The search concerns AlBSbP (P3m1): which strain along [0001] under uniaxial stress gives a mean nearest-neighbour distance of 2.1592 Å, within 0.0006 Å? It is carried out with PBEsol in VASP. Calculations are possible at 0, +0.8, +1.6 and +2.4 % and at no other setting.

At 0 %, the first result is 2.1551 Å. The value so far is too low. Since stretching a crystal usually moves its atoms apart, +1.6 % was run next. It gave 2.1634 Å. A linear estimate from the last two runs puts the target near +0.79 %. The closest setting available is +0.8 %, which gives 2.1592 Å. The target is reached within the tolerance, and the search is stopped.

A summary of every run is given below, in the order of execution.

| strain (%) | mean nearest-neighbour distance (Å) |
|---|---|
| 0 | 2.1551 |
| 1.6 | 2.1634 |
| 0.8 | 2.1592 |